To determine the biaxial strain in the (001) plane at which SiGe7 (Cmm2) attains a mean nearest-neighbour distance of 2.451 Å, within 0.002 Å, a series of PET-OMat-S calculations was carried out in UPET. Calculations are available only at -1, 0, +1 and +2 %, so the search is confined to these settings.

The value obtained at −1 %, the starting point, is 2.438 Å.

Because stretching a crystal usually moves its atoms apart, a result that is too low points to the side of the range where 0 % lies, and the run at that setting gave 2.450 Å.

That result falls within the tolerance, which brought the search to an end.